**Screening crystals of space group R-3m for their maximum zone-centre phonon frequency without LO shift**

Which of 10 crystals of space group R-3m has a maximum zone-centre phonon frequency without LO shift of 960 cm⁻¹, within 20 cm⁻¹? To find out, the maximum zone-centre phonon frequency without LO shift is calculated with PET-OMAD-S in UPET 0.3.1 for one candidate at a time. Earlier calculations provide the mean nearest-neighbour distance of every candidate. These values are collected in the following table.

\begin{tabular}{lr}
\hline
candidate & mean nearest-neighbour distance (Å) \\
\hline
Mg3ZnSn2O8 & 2.006 \\
CsBiTe2 & 3.302 \\
NbMo & 2.706 \\
KScO2 & 2.277 \\
GeC & 1.773 \\
Zr2AlRh4As & 2.630 \\
NaScO2 & 2.199 \\
KLaO2 & 2.555 \\
Zr3Hf2N5 & 2.246 \\
KYO2 & 2.409 \\
\hline
\end{tabular}

The search is guided by a trend seen in earlier results for crystals of space group R-3m, namely that those with a larger mean nearest-neighbour distance mostly have a lower maximum zone-centre phonon frequency without LO shift. The search opens with Zr3Hf2N5, which gives 553 cm⁻¹. This is too low, so the next candidate should have a smaller mean nearest-neighbour distance. We take GeC, with a mean nearest-neighbour distance of 1.773 Å, and obtain 959 cm⁻¹. This value lies within the tolerance of the target, so this crystal is the one we were looking for.